## Which pressure brings the Fermi velocity of Sb (Pm-3m) to a set value?

You vary the pressure for Sb (Pm-3m) until its Fermi velocity comes to 15.743 ×10⁵ m/s within 0.010 ×10⁵ m/s. The calculations run in ABINIT 10.8.3 with PBE. You can run the calculation only at 0, 0.5, 1 and 1.5 GPa.

A first calculation at 0 GPa gives 15.578 ×10⁵ m/s. The first value is too low, and the setting behind it already lies at the edge of the range. The remaining candidates all lie on one side, and 1 GPa comes next. It yields 15.719 ×10⁵ m/s. The result approaches the target without reaching it, so 1.5 GPa comes next and gives 15.783 ×10⁵ m/s. None of the available settings works. The results for 1 GPa and 1.5 GPa enclose the target of 15.743 ×10⁵ m/s, and both lie outside the tolerance. Of the two, 1 GPa comes closest with 15.719 ×10⁵ m/s. A linear estimate places the target at about 1.19 GPa.